## Choosing the biaxial strain in the (111) plane at which Ba2ZrPbO6 (Fm-3m) attains a required band gap

This section looks for the biaxial strain in the (111) plane at which the band gap of Ba2ZrPbO6 (Fm-3m) comes to 4.201 eV (to within 0.010 eV). The calculations use HSE06@PBE in GPAW 26.7.0. The crystal structures had been relaxed beforehand with another method, PBEsol. Calculations can be run only at the following settings: -2, -1, 0, +1 and +2 %.

The first run, at -1 %, gives 4.180 eV. The result falls short of the target, but it does not tell us which way to go. A second run at -2 % gives 4.207 eV. The result falls within the tolerance, so no further runs are needed. In all, two runs were made. To reach 4.201 eV exactly, interpolation between the runs suggests a setting of about -1.78 %.